We search among 9 vanadium vacancies for a crystal with a defect formation energy of -0.40 eV, within 0.10 eV. We calculate the defect formation energy for one candidate at a time with PBE in Quantum ESPRESSO.

Earlier calculations give the following values of maximum shift of a host atom for the candidates.

```
candidate	crystal structure	defect	max. shift of a host atom (Å)
V	bcc	V vacancy, cell of 31 atoms	0.15
VMoN2	P-3m1	V vacancy, cell of 35 atoms	0.13
Nb2VCN2	I4/mmm	V vacancy, cell of 29 atoms	0.12
ZrVSi	P4/nmm	V vacancy, cell of 23 atoms	0.03
VPt3	Cu3Au type	V vacancy, cell of 31 atoms	0.01
VNiSi	half-Heusler	V vacancy, cell of 23 atoms	0.07
V3CN2	P-3m1	V vacancy (next to 6 N), cell of 23 atoms	0.11
V3Al	Pm-3n	V vacancy, cell of 31 atoms	0.14
Li2VZnO4	P-6m2	V vacancy, cell of 31 atoms	0.47
```

We select candidates using earlier results for vanadium vacancies, in which a larger maximum shift of a host atom mostly accompanies a higher defect formation energy.

1. The V vacancy in VNiSi comes first, with a calculated defect formation energy of 0.26 eV.
2. To bring the value down, we move to the V vacancy in ZrVSi, which has a smaller maximum shift of a host atom (0.03 Å). Its result is 2.93 eV.
3. Against expectation, the result for the V vacancy in ZrVSi is further from the target, so the maximum shift of a host atom gives only partial guidance. We keep searching. Since the result is too high, the next candidate has a smaller maximum shift of a host atom. The V vacancy in VPt3 (0.01 Å) gives -0.33 eV.

We reach the target with the V vacancy in VPt3, at -0.33 eV, after three runs in total.